We sought, among 10 crystals that contain indium, a crystal with a minimum direct gap of 1.35 eV to within 0.03 eV. Candidates were calculated one after another with PBEsol+U using SIESTA 5.4.2.

The following table gives the known mean atomic mass of each candidate.

| candidate | mean atomic mass (u) |
|---|---|
| GaInCu2O4 (P-3m1) | 46.95 |
| CuInS2 (P6_3/mmc) | 60.62 |
| ScIn2Cu3O6 (P-3m1) | 46.77 |
| ScInCu2O4 (C2/m) | 43.86 |
| GaIn2Cu3O6 (P-3m1) | 48.83 |
| InCuO2 (P6_3/mmc) | 52.59 |
| NaInO2 (R-3m) | 42.45 |
| AlInCu2O4 (P-3m1) | 41.61 |
| AlIn2Cu3O6 (P-3m1) | 45.27 |
| InCuSe2 (P6_3/mmc) | 84.08 |

The choice of candidates was guided by earlier results for crystals that contain indium, in which a higher mean atomic mass mostly goes with a smaller minimum direct gap. For ScInCu2O4, the first candidate, the calculation yields 1.41 eV. The value lies above the target. The next candidate, AlIn2Cu3O6, has a higher mean atomic mass of 45.27 u and gives 1.36 eV. The result lies within the tolerance, and this crystal is therefore the one sought.